Among 12 crystals of space group P-43m, a crystal with a bulk modulus of 37.9 GPa, within 5.0 GPa, is sought. Candidates are calculated one after the other with PBE in GPAW 26.7.0.

Below, the candidates are listed together with their mean nearest-neighbour distance, known from earlier calculations.

| candidate | mean nearest-neighbour distance (Å) |
|---|---|
| SiSn3C4 | 2.0346 |
| Hg4TeSe3 | 2.7448 |
| Al4PN3 | 2.0079 |
| In4As3P | 2.6254 |
| GaAl3As4 | 2.4849 |
| SiGe3C4 | 1.9442 |
| NbAg3S4 | 2.4237 |
| GaIn3Sb4 | 2.7721 |
| Si4GeC3 | 2.0089 |
| Hg4TeS3 | 2.6508 |
| Li4ZnCd3As4 | 2.6693 |
| ZrTi3Ni4Sn4 | 2.5851 |

For crystals of space group P-43m, it is known from earlier results that a larger mean nearest-neighbour distance mostly goes with a lower bulk modulus. Candidates are chosen with this in mind. A first calculation was made for ZrTi3Ni4Sn4, giving 124.6 GPa. That is too high, so the next candidate should have a larger mean nearest-neighbour distance: GaIn3Sb4, with a mean nearest-neighbour distance of 2.7721 Å. It gives 39.7 GPa. The target of 37.9 GPa is met by this crystal, so the search is ended here.